Which pressure puts the volume per atom of Hf5NbCN5 (P3m1) at 11.746 Å³, within 0.030 Å³? Calculations with PBE in the unnamed plane-wave code settle it. Runs are only available at 0, 4, 8 and 16 GPa.

At 4 GPa the result is 11.573 Å³. So far the result is too low. Because pressure lowers the volume per atom, the setting moves to 0 GPa, which gives 11.745 Å³. That is close enough, so the search stops after two runs.